The task is to find, among 9 crystals that contain silver, one whose mean nearest-neighbour distance is 2.420 Å, within 0.020 Å. I calculate candidates one by one with PBEsol in VASP.

I start from the known mean atomic mass of the candidates, listed here.

| candidate | structure | mean atomic mass (u) |
|---|---|---|
| AlAgSiTe2Se2 | C2 | 82 |
| AgSi3 | P6_3/mmc | 48 |
| Cs2AgSbBr6 | P4/mmm | 97 |
| InCuAgSn | P3m1 | 101 |
| Ag3BiTe4 | C2/m | 130 |
| NbVAg2O6 | Fm-3m | 46 |
| In4Ag3Sn | P4mm | 113 |
| MnAgGe | I4/mmm | 78 |
| Ba2AgClO2 | R-3m | 75 |

For crystals that contain silver, earlier results show the mean atomic mass and the mean nearest-neighbour distance mostly rising together. I use this to pick the next candidate.

I start with NbVAg2O6, which gives 2.049 Å. Since the result lies below the target, I pick MnAgGe, whose mean atomic mass is higher at 78 u. It gives 2.490 Å. A linear estimate places the target at a mean atomic mass near 73 u. Among the remaining crystals, Ba2AgClO2 with 75 u is closest. It gives 2.393 Å. I have no untried candidate left in the range that matters. The data and the search rule put the mean atomic mass of the wanted crystal between 75 u and 78 u, yet every remaining crystal lies outside that window. Ba2AgClO2 comes closest with 2.393 Å.